Goal: among 8 crystals that contain cobalt, find one with a formation energy of 0.2210 eV/atom within 0.0300 eV/atom. Each candidate is calculated in turn with SCAN+rVV10 using VASP 6.6.1.

Already known for every candidate is its mean atomic mass, given here.

| candidate | mean atomic mass (u) |
|---|---|
| FeCo2Ni (P2/m) | 58.10 |
| CoSn2 (I4/mcm) | 98.78 |
| TiCoSi (P-62m) | 44.96 |
| CoPb2 (I4/mcm) | 157.78 |
| CoGe2 (fluorite) | 68.06 |
| CoSnPb (Ima2) | 128.28 |
| Al2Co (antifluorite) | 37.63 |
| CoSi2 (fluorite) | 38.37 |

Earlier results for crystals that contain cobalt show that those with a higher mean atomic mass mostly have a higher formation energy. This guides the choice. For CoPb2, the first candidate, the formation energy is 0.3727 eV/atom. Since the result exceeds the target, CoSnPb follows, with a lower mean atomic mass of 128.28 u, and yields 0.2319 eV/atom. This is the crystal that was looked for. It meets 0.2210 eV/atom, and the search needed two runs.